This brief records a search for the biaxial strain in the (001) plane that brings the minimum direct gap of Mg3Sc2Al3InO12 (Cm) to 4.25 eV, to within 0.01 eV, using r2SCAN+rVV10 as implemented in VASP. The structures used here are those obtained from an earlier relaxation with r2SCAN. The runs were restricted to 0, +0.5, +1 and +1.5 %, and no other settings can be evaluated.

The run at 0 % returns 4.39 eV.

An extreme setting was used for the first run, and the resulting value exceeded the target. The remaining settings all lie on one side of it. Of these, +1 % came next and gave 4.30 eV.

From the last two runs, a linear estimate puts the target at approximately +1.56 %. The nearest setting that can be used is +1.5 %, which gives 4.25 eV.

With this result inside the tolerance, the search stops.